Search among crystals of space group I4/mmm for a crystal with a set mean nearest-neighbour distance

It is to be found which of 9 crystals of space group I4/mmm reaches a mean nearest-neighbour distance of 2.5920 Å to within 0.0300 Å. For this, PET-OMAD-S calculations in UPET are run on one candidate at a time. Each candidate is listed below with its mean atomic mass, which was known beforehand.

```
candidate    mean atomic mass (u)
SrSnBi2                     156.1
AlTc2                        73.7
Mg3Cu2Cl2O4                  30.4
KAg2BN2                      48.9
ScCu2                        57.3
KCu2BN2                      34.2
Mg4Te2SeS                    57.9
NaLi2Ga2                     35.3
Pd2Mo                       102.9
```

Earlier results for crystals of space group I4/mmm show that those with a higher mean atomic mass mostly have a larger mean nearest-neighbour distance. This trend is used to guide the choice of candidates.

A first calculation was made for KAg2BN2, giving 1.9555 Å.

To bring the result up, a candidate with a higher mean atomic mass is needed. The next calculation is for AlTc2, with a mean atomic mass of 73.7 u, and gives 2.6004 Å.

This crystal is therefore taken to be the one sought, and the search is concluded after two runs.